Here I looked for the biaxial strain in the (0001) plane that gives SnPbTeSe (R3m) a minimum optical phonon frequency of 34.83 cm⁻¹, allowing a deviation of 3.00 cm⁻¹. All runs used LDA in CP2K 2026.2. Since the calculations can only be done at -3.6, -2.4, -1.2 and 0 %, the question really comes down to which of these settings gets closest.

At 0 %, the starting point, the result is 27.22 cm⁻¹. Starting at an extreme setting has a useful consequence here: the value was too low, so every remaining candidate lies on the same side. The next run used -2.4 % and returned 54.01 cm⁻¹. Drawing a straight line through the last two results puts the target at roughly -0.7 %. The closest setting I could use is -1.2 %, and it gives 44.17 cm⁻¹. Neither -1.2 % nor 0 % gives a value within the tolerance, although the target of 34.83 cm⁻¹ lies between their results and they are adjacent settings. The closest is 0 %, with 27.22 cm⁻¹. A linear estimate places the target at about -0.5 %.